Goal: find the strain along [110] under uniaxial stress that gives KTaO3 (cubic perovskite) a density of 7.06 g/cm³, to within 0.01 g/cm³. Method: PBEsol in VASP. The setting is limited to a fixed set. It can take -1.5, 0, +1.5 and +3 %, and nothing in between.

We start at 0 %. The result is 7.01 g/cm³.

The current result is too low. We know that stretching a crystal usually lowers its density. So we move to -1.5 %. The result there is 7.06 g/cm³. The tolerance is met, and no further run is needed.